Our goal was a density of 4.451 g/cm³, within 0.010 g/cm³, for Ba3Ge2B6O16 (P-1). The question was which biaxial strain in the (001) plane gave this, and we found out by calculation with PET-OMAD-S in UPET 0.3.1. We could only run calculations at -2, -1, 0, +1 and +2 %, so we limited the search to these settings.

At −1 %, the first calculation gave 4.647 g/cm³.

At this point the value was too high. We knew that stretching a crystal usually lowers its density, so we chose +1 % as the next setting, on the side that this pointed to. It gave 4.511 g/cm³.

A linear estimate from the last two runs put the target near +1.9 %. We used +2 %, the closest setting we could take, and obtained 4.445 g/cm³.

That was close enough, and the search ended here.